This search looks for the biaxial strain in its plane that brings the film height of As5P (single layer) to 2.634 Å (tolerance 0.004 Å). Calculations use MACE-MPA-0 in MACE. The available settings are limited to 0, +0.75, +1.5 and +3 %, and the answer must be sought among these.

At 0 % the first run comes out at 2.681 Å.
Since the first run already used an extreme setting and its value was too high, the search can only move one way. +1.5 % is next and gives 2.635 Å.
That matches 2.634 Å within the tolerance. Search finished.